### Screening crystals of four elements for a target mean nearest-neighbour distance

Sought here is a crystal among 10 crystals of four elements with a mean nearest-neighbour distance of 2.366 Å, within 0.030 Å. Values come from WC in SIESTA 5.4.2, one candidate at a time. Each candidate's mean atomic mass is known in advance and listed below.

| candidate | structure | mean atomic mass (u) |
|---|---|---|
| Ba2ZrTiO6 | Pmm2 | 51 |
| MgZn2CdTe4 | P3m1 | 97 |
| In6SbAs2P3 | P31m | 88 |
| ZrHf2TiO8 | P-42m | 52 |
| BaZrB2O6 | R-3 | 35 |
| AlGa7Sb3As5 | Cm | 78 |
| TiCoNi2Si4 | Pm | 42 |
| Cd2Sn2TeS3 | Pmmm | 86 |
| Mg2Ag2CS | P4mm | 51 |
| TiNi2PtSi4 | Pm | 59 |

The choice is guided by earlier results for crystals of four elements: where the mean atomic mass is higher, the mean nearest-neighbour distance is mostly larger too. First up: Ba2ZrTiO6, with a mean nearest-neighbour distance of 2.141 Å. Too low. Turning to a higher mean atomic mass, the next candidate is ZrHf2TiO8 (52 u), which gives 1.992 Å. Against expectation, ZrHf2TiO8 lands further from the target. Clearly mean atomic mass alone does not decide, and the search continues. With the value too low, AlGa7Sb3As5 is tried next for its higher mean atomic mass of 78 u. Result: 2.506 Å. With the value too high, TiNi2PtSi4 is tried next for its lower mean atomic mass of 59 u. Result: 2.357 Å. The search ends here, after four runs: this crystal meets the target, 2.366 Å.